**The biaxial strain in the (0001) plane at which BiTeCl (P6_3mc) reaches a target minimum direct gap**

The aim is to find the biaxial strain in the (0001) plane at which the minimum direct gap of BiTeCl (P6_3mc) reaches 1.094 eV, to within 0.010 eV. This is determined from calculations with PBE+D3(BJ) in VASP 6.6.1. Results can only be obtained for 0, +1.5, +3 and +4.5 %.

The first run, at 0 %, gives 1.210 eV. With the first result too high at an end of the range, only one side of the settings was left to try. Setting +1.5 % came next and yielded 1.098 eV. This meets the target within the tolerance, so the search is complete after two runs.